Calculations with PET-MAD-S 1.6 in UPET, one candidate at a time, are used to find which of 8 crystals of space group P4/nmm has a density of 4.68 g/cm³, allowing 0.20 g/cm³.

The following table gives the known mean atomic mass for every candidate.

```
candidate  mean atomic mass (u)
KCdSb                        91
TaCu                        122
KMgAs                        46
KMgSb                        62
KMgP                         31
KMgBi                        91
SrZnNF                       47
LaGaRu                      103
```

The choice is guided by a trend seen in earlier results for crystals of space group P4/nmm: those with a higher mean atomic mass mostly have a higher density as well.

The calculation begins with KMgAs and returns 2.86 g/cm³. Since the value is below the target, the search moves to a crystal with a higher mean atomic mass, namely KMgSb (62 u), which gives 3.23 g/cm³. That is too low, so the next candidate should have a higher mean atomic mass: KCdSb, with 91 u. It gives 4.73 g/cm³. The result sits close enough to the target to settle the matter, and the search ends with this crystal after three runs.